Finding the biaxial strain in the (001) plane that gives Mg2ScGa3O8 (Cm) a chosen strain normal to the plane

For Mg2ScGa3O8 (Cm), the biaxial strain in the (001) plane is sought at which the strain normal to the plane comes to 0.743 % (within 0.200 %). The runs use MACE-MPA-0+D3(BJ) in MACE 0.3.16. Only the settings -1.5, -0.75, +0.75 and +1.5 % are available for runs.

A first run at +1.5 % yields -1.626 %.
+0.75 % is chosen next, because the value is too low and a crystal that is stretched in a plane usually gets thinner across it. It gives -0.832 %.
A linear estimate from the last two runs gives about -0.74 %. The next run uses the nearest setting, -0.75 %, and gives 0.839 %.
That is within the tolerance. The search stops here, after three runs.